Here the question was which of 8 silicon-doped crystals reaches a substitution energy of 0.61 eV, to within 0.07 eV. The candidates were done one after another with PET-OMat-S in UPET. From earlier calculations, the change in volume per atom of each candidate is already known:

```
candidate  crystal structure                      defect  change in volume (%)
NaLiGaH2                I4mm  Si-doped, cell of 25 atoms                -0.702
Ga4AsN3                P-43m  Si-doped, cell of 32 atoms                -0.675
Al4Sb2AsP                R3m  Si-doped, cell of 32 atoms                 0.743
Ge3N4                   P31c  Si-doped, cell of 28 atoms                -1.431
AlInBiAs                 R3m  Si-doped, cell of 28 atoms                -0.489
Ge                   diamond  Si-doped, cell of 32 atoms                -0.604
GaAl3As4                P2/m  Si-doped, cell of 32 atoms                -0.283
ZnAl                    R-3m  Si-doped, cell of 32 atoms                -0.432
```

Among silicon-doped crystals, a larger change in volume per atom has mostly gone with a higher substitution energy in earlier results. I used that to guide the choice.

I started with Si-doped NaLiGaH2, which gives 0.49 eV. Too low, so the next choice is a crystal whose change in volume per atom is larger. That is Si-doped Ga4AsN3, at -0.675 %, and it comes out at -0.64 eV. The result for Si-doped Ga4AsN3 moved away from the target, against the rule of thumb, so the change in volume per atom is not all that counts. The search goes on. Since the value falls short, the next candidate is Si-doped ZnAl, whose change in volume per atom of -0.432 % is larger. The result is 0.64 eV. This is close enough to the target of 0.61 eV, so the search ends here, after three runs.